# Control of the lattice parameter a of Cd2TeSe (P3m1) by way of the pressure

The task is to determine the pressure that brings the lattice parameter a of Cd2TeSe (P3m1) to 4.3231 Å ± 0.0090 Å, by calculations with LDA in GPAW 26.7.0. Only the settings 0, 2, 4 and 8 GPa can be computed.

At 0 GPa, the starting point, the result is 4.3757 Å.

The current result is too high, and pressure usually shortens the lattice parameters. This points to 2 GPa as the next setting. The run there gives 4.3217 Å. The search ends here, after two runs. The result is within the tolerance.